We look for a substitution energy of 0.45 eV, within 0.08 eV, among 9 iodine-doped crystals, calculating one candidate at a time with r2SCAN+rVV10 in the unnamed plane-wave code. From earlier calculations we already know the distance to the site's neighbours for each candidate:

```json
[
  {"candidate": "NbW3Se8", "crystal structure": "P-6m2", "defect": "I-doped, cell of 36 atoms", "mean distance to neighbours (Å)": 2.80},
  {"candidate": "Ge3Bi2Te6", "crystal structure": "R3m", "defect": "I-doped, cell of 33 atoms", "mean distance to neighbours (Å)": 3.41},
  {"candidate": "Ge4TeSeS2", "crystal structure": "Pm", "defect": "I-doped, cell of 32 atoms", "mean distance to neighbours (Å)": 3.00},
  {"candidate": "Hf2PtS6", "crystal structure": "P-3m1", "defect": "I-doped, cell of 36 atoms", "mean distance to neighbours (Å)": 2.93},
  {"candidate": "TaWSe2S2", "crystal structure": "P3m1", "defect": "I-doped, cell of 24 atoms", "mean distance to neighbours (Å)": 2.76},
  {"candidate": "Mo3TeSeS4", "crystal structure": "Cm", "defect": "I-doped, cell of 45 atoms", "mean distance to neighbours (Å)": 2.73},
  {"candidate": "V2Se", "crystal structure": "P4/nmm", "defect": "I-doped, cell of 24 atoms", "mean distance to neighbours (Å)": 2.81},
  {"candidate": "Zr3TiTe7Se", "crystal structure": "P3m1", "defect": "I-doped, cell of 36 atoms", "mean distance to neighbours (Å)": 3.00},
  {"candidate": "CuBSe2", "crystal structure": "I-42d", "defect": "I-doped, cell of 32 atoms", "mean distance to neighbours (Å)": 2.45}
]
```

In earlier results for iodine-doped crystals, the substitution energy mostly falls as the distance to the site's neighbours rises, so a larger distance to the site's neighbours points to a lower substitution energy. This guides our choice.

Candidate one is I-doped NbW3Se8, and its substitution energy is 1.69 eV. That is too high, so the next crystal should have a larger distance to the site's neighbours: I-doped Ge4TeSeS2, with 3.00 Å. It gives 0.47 eV. This is the crystal we were looking for.